Target: a volume per atom of 17.67 Å³ for BaSnSO2 (P4/mmm), within 0.06 Å³. Setting varied: pressure. Method: r2SCAN in VASP. Only the settings 0, 2, 4 and 8 GPa can be used here, so any value in between has to be judged from these runs.

Run 1 is at 0 GPa and yields 18.00 Å³. At this point the result is too high. It is known that pressure lowers the volume per atom. Following that, the next run uses 4 GPa, and the value there is 17.36 Å³. Drawing a straight line through the last two results, the target falls at about 2.1 GPa. The nearest setting we can use is 2 GPa. It gives 17.66 Å³. That meets the target within the tolerance, which ends the search after three runs.